Adjusting biaxial strain in the (100) plane to reach a target density in SiO2 (rutile)

For SiO2 (rutile), the biaxial strain in the (100) plane is varied until the density comes to 4.28 g/cm³ within 0.01 g/cm³, with each run calculated by PBEsol+D3 in SIESTA. The available settings are -1.6, -0.8, 0, +0.8 and +1.6 %, and runs at settings in between are not possible.

The first run, at 0 %, gives 4.24 g/cm³.

The value so far is too low. Because stretching a crystal usually lowers its density, the next run uses -0.8 %, which gives 4.28 g/cm³.

The target is reached at -0.8 %, with 4.28 g/cm³. In total, two runs were needed.